The question for LuBO3 (R-3c) is at which biaxial strain in the (0001) plane its in-plane stress reaches 5.79 GPa, within 0.60 GPa. We answer it with PBEsol calculations in VASP. We cannot choose the setting freely, because runs are possible only at -2, -1, +1 and +2 %.

At −1 %, the starting point, the result is −2.81 GPa.

Our current result is too low. We know from physics that more stretching needs more tensile stress. This points to +1 % as the next setting, and the calculation gives 2.75 GPa.

From a straight line through the two latest points, the target should lie near +2.1 %. The closest setting available, +2 %, yields 5.45 GPa.

With this value inside the tolerance, the search is complete after three runs.